At which strain along [11-20] under uniaxial stress does the volume per atom of Zn3AlInO6 (R3m) reach 11.91 Å³, within 0.01 Å³? Calculations with PBE in VASP answer the question. Calculations are available only at -0.75, 0, +0.75 and +1.5 %.

The search begins at 0 %, which gives 11.93 Å³. The value found up to this point is too high. Stretching a crystal usually gives it more volume, so the search moves to -0.75 %, where the result is 11.90 Å³. The result is within the tolerance, and with that the search is complete after two runs.